### Finding a wanted volume per atom among crystals with the cubic perovskite structure

I sought, among 14 crystals with the cubic perovskite structure, a crystal with a volume per atom of 15.08 Å³ within 1.00 Å³. The volume per atom was computed with PW91 in SIESTA 5.4.2, one candidate at a time.

For each candidate the mean atomic mass is already known. It is listed in the following table.

```
candidate	mean atomic mass (u)
KTaO3	53.6
CsHgBr3	114.6
CsCdBr3	97.0
PbTiO3	60.6
SrMoO3	46.3
SrTiO3	36.7
CsHgF3	78.1
CaTiO3	27.2
BaZrO3	55.3
CsPbF3	79.4
BaMoO3	56.3
BaSnO3	60.8
CsCaBr3	82.5
CsHgCl3	88.0
```

My choice is guided by earlier results for crystals with the cubic perovskite structure, in which those with a higher mean atomic mass mostly also show a larger volume per atom. The search starts with CaTiO3. Its volume per atom is 11.68 Å³. Too low. The next choice is therefore SrTiO3, with a higher mean atomic mass of 36.7 u. Its result is 12.16 Å³. From the last two results, a linear estimate gives a mean atomic mass of about 94.5 u for the target. The candidate left with the closest mean atomic mass is CsCdBr3 (97.0 u), and it gives 35.66 Å³. The straight line through the previous two points meets the target at a mean atomic mass near 44.2 u. I chose SrMoO3, at 46.3 u, as the nearest remaining candidate and found 12.82 Å³. On a linear estimate, the target corresponds to a mean atomic mass of about 51.3 u. Among the candidates not yet tried, KTaO3 is closest with 53.6 u. Its result is 12.97 Å³. As the value is too low, I went on to BaSnO3, whose mean atomic mass of 60.8 u is higher. The calculation gives 14.91 Å³. This crystal is the one sought, and six runs were enough to find it.